Using EAM in LAMMPS, we went through 10 crystals of space group C2/m that contain silver one candidate at a time, looking for one with a maximum zone-centre phonon frequency without LO shift of 270 cm⁻¹, within 3 cm⁻¹. The following table collects the bulk modulus for each candidate, as obtained in earlier calculations.

```
candidate  bulk modulus (GPa)
Cu2AgPt                   128
Ag2Pt3                    230
AgAu3Pd2                  167
AgAu3Pd4                  168
Al6Ag                      88
Ag3W5                     243
Ni2AgAu                   137
Co2Cu4Ag                  121
Cu6Ag                     141
Ni5Ag2                    121
```

Among crystals of space group C2/m that contain silver, a higher bulk modulus has mostly gone together with a lower maximum zone-centre phonon frequency without LO shift in earlier results. This trend guides which candidate we try next.

First in line is Ni2AgAu. Its maximum zone-centre phonon frequency without LO shift is 221 cm⁻¹. To bring the result up, we pick a crystal with a lower bulk modulus, namely Al6Ag (88 GPa), and obtain 268 cm⁻¹. This is close enough to 270 cm⁻¹ to satisfy the tolerance, and we take this crystal as the result.